This brief looks among 11 crystals of two elements for one with a minimum direct gap of 6.84 eV, with a tolerance of 0.20 eV. Runs use LDA in ABINIT 10.8.3, one candidate at a time. Structures had been relaxed with HSE06+D3 prior to these runs.

The table shows the mean atomic mass, which is known for all candidates.

```json
[
  {"candidate": "Te2C (rutile)", "mean atomic mass (u)": 89},
  {"candidate": "ZrS2 (CdI2 type)", "mean atomic mass (u)": 52},
  {"candidate": "GeCl3 (R-3)", "mean atomic mass (u)": 45},
  {"candidate": "GaSe (R3m)", "mean atomic mass (u)": 74},
  {"candidate": "CO2 (Cmce)", "mean atomic mass (u)": 15},
  {"candidate": "CO2 (rutile)", "mean atomic mass (u)": 15},
  {"candidate": "HfS2 (CdI2 type)", "mean atomic mass (u)": 81},
  {"candidate": "MoS2 (P6_3/mmc)", "mean atomic mass (u)": 53},
  {"candidate": "WS2 (R3m)", "mean atomic mass (u)": 83},
  {"candidate": "SO2 (Aea2)", "mean atomic mass (u)": 21},
  {"candidate": "CO2 (Pa-3)", "mean atomic mass (u)": 15}
]
```

Guide for the choice: in earlier results for crystals of two elements, crystals with a higher mean atomic mass have mostly had a smaller minimum direct gap. First, GaSe: 0.76 eV. Too low. I pick CO2 (Cmce), with a lower mean atomic mass of 15 u, and get 6.75 eV. This crystal fits the requirement. Search complete.